# On the choice of biaxial strain in the (100) plane that gives SrSi (Cmcm) a desired volume per atom

We ask what biaxial strain in the (100) plane brings the volume per atom of SrSi (Cmcm) to 28.0 Å³, allowing a deviation of 0.1 Å³. The answer is sought through calculations with PBE in Quantum ESPRESSO 7.5. Only the settings -1.2, 0, +1.2 and +2.4 % are open to calculation, which means that the value in question has to be located within this fixed set.

At 0 %, the starting point, the result is 27.7 Å³.

It is known that stretching a crystal usually gives it more volume. With the current value too low, this fixes the side on which the search must continue, and the run with +1.2 % returned 28.2 Å³.

The search therefore stops here. The target value 28.0 Å³ lies between the results for the adjacent settings 0 % and +1.2 %, but both miss it by more than the tolerance allows. The better of the two is +1.2 %, with 28.2 Å³, while a straight line through both results meets the target at approximately +0.7 %.